# Picking one of the crystals that contain cadmium by its minimum direct gap

We want to find, among 13 crystals that contain cadmium, one whose minimum direct gap is 1.142 eV to within 0.100 eV. Each candidate is calculated in turn with revPBE in FLEUR MaX-R8.1. The geometries were taken from an earlier relaxation with PBE.

Each candidate's mean atomic mass is known in advance, as shown in the following table.

| candidate | structure | mean atomic mass (u) |
|---|---|---|
| CaCdF4 | P4/mmm | 38.1 |
| CdS | zinc blende | 72.2 |
| CdS | wurtzite | 72.2 |
| Cd2HgSeS2 | P3m1 | 94.8 |
| CdTe | wurtzite | 120.0 |
| Al2CdSe4 | spinel | 68.9 |
| Tl2CdGeTe4 | I-42m | 138.0 |
| Mg6ZnCdO8 | P4/mmm | 28.2 |
| ZnCd2S3 | I-4m2 | 64.4 |
| Mg6ZnCdO8 | C2/m | 28.2 |
| Mg2Cd2Te3Se | Amm2 | 91.9 |
| ZnCdTe2 | R3m | 108.2 |
| CdZnS2 | P3m1 | 60.5 |

Earlier results for crystals that contain cadmium show that those with a higher mean atomic mass mostly have a smaller minimum direct gap, and this guides which candidate to try next.

1. The first candidate is Mg6ZnCdO8 (P4/mmm), and its minimum direct gap comes out as 2.934 eV.
2. The target lies below this value. The next crystal should have a higher mean atomic mass, and CdS (zinc blende), at 72.2 u, is chosen. Its result is 1.172 eV.

Since the result agrees with the target value, 1.142 eV, within the tolerance, this is the crystal we wanted.